The biaxial strain in the (111) plane is to be found at which Mo (bcc) has a density of 10.255 g/cm³, within 0.010 g/cm³. Calculations are done with r2SCAN in GPAW. The available settings are limited to -2.25, -1.5, -0.75 and 0 %.

The search begins at 0 %, which gives 10.170 g/cm³. So far the result is too low. It is known that stretching a crystal usually lowers its density. The next setting was therefore −1.5 %, which gave 10.322 g/cm³. A linear estimate from the last two runs puts the target near −0.84 %. The closest setting available is −0.75 %, which gives 10.252 g/cm³. With this, the target of 10.255 g/cm³ is matched within the tolerance. The search ends here.